# Searching films that contain silver for a wanted electron affinity

The question is which of 13 films that contain silver has an electron affinity of 4.23 eV, within 0.04 eV. The electron affinity is calculated for one candidate at a time with LDA in CP2K 2026.2. The crystal structures had been relaxed with PBEsol before these calculations. Earlier calculations provide the band gap for all candidates, listed here.

<table>
<tr><th>candidate</th><th>crystal structure</th><th>film</th><th>band gap (eV)</th></tr>
<tr><td>NaAgCl2(110)</td><td>P4/mmm</td><td>5.5 Å</td><td>1.477</td></tr>
<tr><td>AgAsPI(110)</td><td>Pmm2</td><td>5.5 Å</td><td>0.279</td></tr>
<tr><td>AlAgO2(11-20)</td><td>R-3m</td><td>5.8 Å</td><td>1.467</td></tr>
<tr><td>AgHF2(11-20)</td><td>R-3m</td><td>7.4 Å</td><td>1.553</td></tr>
<tr><td>InAgS2(11-20)</td><td>P3m1</td><td>8.2 Å</td><td>0.785</td></tr>
<tr><td>ZrInAgTe3(010)</td><td>P2_1/m</td><td>8.2 Å</td><td>0.691</td></tr>
<tr><td>Cs2InAgF6(110)</td><td>Fm-3m</td><td>6.4 Å</td><td>2.333</td></tr>
<tr><td>Ag2S(100)</td><td>Cmcm</td><td>7.0 Å</td><td>0.644</td></tr>
<tr><td>NaSc2AgO4(010)</td><td>C2/m</td><td>8.0 Å</td><td>2.590</td></tr>
<tr><td>Ag3SnP7(010)</td><td>P2_1/m</td><td>16.5 Å</td><td>0.238</td></tr>
<tr><td>Ag2Te(010)</td><td>P2_1/c</td><td>6.6 Å</td><td>0.486</td></tr>
<tr><td>Ag2GeS3(100)</td><td>Cmc2_1</td><td>5.8 Å</td><td>1.371</td></tr>
<tr><td>Ag2O(111)</td><td>Pn-3m</td><td>10.9 Å</td><td>0.341</td></tr>
</table>

The choice is guided by earlier results for films that contain silver. In these, crystals with a larger band gap mostly have a smaller electron affinity.

I start with Ag2O(111), which gives 5.10 eV. Above target. The next choice is Ag2GeS3(100), with a larger band gap of 1.371 eV, giving 4.48 eV. A linear estimate from the last two results gives a band gap of about 1.786 eV. The closest remaining candidate is AgHF2(11-20) (1.553 eV). Its result is 4.75 eV. The result for AgHF2(11-20) moved away from the target, against the rule of thumb, so band gap is not all that matters. The search continues. Since the value is too high, a larger band gap is needed. Cs2InAgF6(110) has 2.333 eV and gives 4.24 eV. The search is complete after four runs, since this crystal is the one that was looked for.